**Search for the share of Li replaced by Na that gives Li2O (antifluorite) a target lattice parameter a**

At which share of Li replaced by Na does Li2O (antifluorite) have a lattice parameter a of 4.60 Å? A deviation of up to 0.05 Å is accepted. The search uses PBE calculations run in VASP 6.6.1. Runs are possible only at the following settings: 0, 12.5, 62.5, 87.5 and 100 %.

The first run is made at 12.5 %. It gives 4.78 Å.

This value is too high. One run does not show which way to go. A second run is therefore made at 0 %. It gives 4.63 Å.

This matches the target of 4.60 Å closely enough. The search ends.